Which of 10 crystals of space group P2_1/c has a band gap of 1.289 eV, within 0.100 eV? Candidates are calculated one at a time with HSE06@PBE in GPAW. Structure relaxation had been done separately with PBE. The mean atomic mass of each candidate is already known and is listed below.

| candidate | mean atomic mass (u) |
|---|---|
| ZrO2 | 41 |
| MgSiO3 | 20 |
| Ca2Bi2O5 | 64 |
| Na2ZnO2 | 29 |
| Hg3Cl2O2 | 101 |
| KAs2HO6 | 29 |
| Y2ZrZnO6 | 43 |
| HfSnO4 | 60 |
| Sr2Bi2O5 | 75 |
| Ba2Bi2O5 | 86 |

Earlier results are available for crystals of space group P2_1/c. They show that the band gap mostly falls as the mean atomic mass rises, so a higher mean atomic mass points to a smaller band gap. This guides the selection.

For Ca2Bi2O5, the first candidate, the band gap is 2.962 eV. The result is above the target. A higher mean atomic mass is chosen next: Ba2Bi2O5, with 86 u, which gives 3.078 eV. The rule of thumb fails for Ba2Bi2O5, whose result moved away from the target. The mean atomic mass does not account for everything. Since the value is too high, Hg3Cl2O2 is taken next for its higher mean atomic mass of 101 u. The result is 1.260 eV. This crystal is the one that was sought. Its value matches the target of 1.289 eV within the tolerance.